A wanted electron affinity within a set of films with (110) faces that contain phosphorus

We have 13 films with (110) faces that contain phosphorus and want one with an electron affinity of 4.50 eV, give or take 0.10 eV. The electron affinity is calculated with r2SCAN, using VASP, for one crystal at a time.

The following table gives the band gap for each candidate, as obtained in earlier calculations.

| candidate | crystal structure | film | band gap (eV) |
|---|---|---|---|
| LuPO4(110) | I4_1/amd | 9.6 Å | 5.32 |
| CdGeP2(110) | I-42d | 6.1 Å | 0.84 |
| Ga2InP3(110) | Cmc2_1 | 11.6 Å | 1.84 |
| Al7As5P2(110) | – | 14 Å, P at the surface | 1.18 |
| GaP(110) | zinc blende | 9.6 Å | 1.26 |
| Al3As2P(110) | – | 12 Å, P at the surface | 1.37 |
| CuP2(110) | P2_1/c | 3.5 Å | 0.41 |
| SrCaPCl(110) | P4/mmm | 6.1 Å | 1.53 |
| ZnSiP2(110) | I-42d | 5.7 Å | 0.48 |
| YPO4(110) | I4_1/amd | 7.3 Å | 5.30 |
| CuPN2(110) | I-42d | 9.3 Å | 1.72 |
| Al2AsP(110) | Pmn2_1 | 3.4 Å | 3.04 |
| CdSnP2(110) | I-42d | 6.3 Å | 0.76 |

Earlier results for films with (110) faces that contain phosphorus show that those with a larger band gap mostly have a smaller electron affinity. We use this to guide the choice.

The search starts at GaP(110), and the electron affinity we obtain is 4.30 eV. We fell short, so next comes CdGeP2(110), whose band gap of 0.84 eV is smaller. Its result is 4.74 eV. A linear estimate from the last two results points to a band gap near 1.07 eV. The closest remaining candidate is Al7As5P2(110) (1.18 eV), which gives 4.44 eV. This crystal is the one we were looking for, since its result lies within the tolerance of the target.